## Screening of crystals of space group R-3m for a chosen formation energy

To find which of 13 crystals of space group R-3m has a formation energy of -2.529 eV/atom within 0.100 eV/atom, I calculated the candidates one by one using VASP 6.6.1 at the PBE level. For each candidate, the mean nearest-neighbour distance was already available from earlier calculations. These values are as follows.

| candidate | mean nearest-neighbour distance (Å) |
|---|---|
| EuZnS2 | 2.7005 |
| Sc3In2N5 | 2.2792 |
| Mg3ZnSi2O8 | 1.7974 |
| CuRu | 2.6373 |
| K2ZrB2O6 | 1.7165 |
| Al3Cu | 2.6677 |
| MgNi4S8 | 2.3000 |
| TaWSi2 | 2.5272 |
| Mg4Cd3O7 | 2.2279 |
| Ca2Hg3Ge | 3.1353 |
| Mg6ZnSe7 | 2.7385 |
| Zr3TaC4 | 2.3057 |
| YAl4N5 | 2.1052 |

In earlier results for crystals of space group R-3m, those with a larger mean nearest-neighbour distance mostly had a higher formation energy. I relied on this when choosing the next candidate. I began with Zr3TaC4, which gave -0.877 eV/atom. This is too high, so I turned to a crystal with a smaller mean nearest-neighbour distance: K2ZrB2O6, whose mean nearest-neighbour distance is 1.7165 Å. It gave -2.645 eV/atom. From the last two results, a linear estimate pointed to a mean nearest-neighbour distance of about 1.7552 Å. Among the remaining candidates, Mg3ZnSi2O8 was closest, with 1.7974 Å, and its result was -2.560 eV/atom. That places the crystal within the tolerance, and the search among the candidates ended there.